A target band gap among crystals of space group Amm2 that contain oxygen

Here the search runs over 11 crystals of space group Amm2 that contain oxygen, seeking a band gap of 2.64 eV within 0.10 eV. We compute one candidate at a time, with r2SCAN in GPAW. For reference, the table below lists the volume per atom of every candidate, taken from earlier calculations.

\begin{tabular}{lr}
\hline
candidate & volume per atom (Å³) \\
\hline
CaTiO3 & 11.65 \\
TiGeO3 & 12.18 \\
Ba2ScTaO6 & 14.16 \\
Hf3NbO8 & 10.95 \\
ZrTiPb2O6 & 13.77 \\
Sr2TiPbO6 & 13.79 \\
ScTaPb2O6 & 13.84 \\
ScPb2BiO6 & 14.55 \\
Hf2SnPbO6 & 14.32 \\
BaZr2PbO6 & 14.73 \\
Ca2TaBiO6 & 21.09 \\
\hline
\end{tabular}

For crystals of space group Amm2 that contain oxygen, previous results suggest that the band gap is mostly larger where the volume per atom is larger. The choice is guided by this. For the first candidate, Sr2TiPbO6, the calculation gives 1.33 eV. The result lies below the target. We therefore move to BaZr2PbO6, with a larger volume per atom of 14.73 Å³, and obtain 4.01 eV. A straight line through the last two results puts the target at a volume per atom of about 14.25 Å³. Of the candidates left, Hf2SnPbO6 comes nearest (14.32 Å³), and it gives 2.69 eV. So this crystal is the answer, matching 2.64 eV closely enough.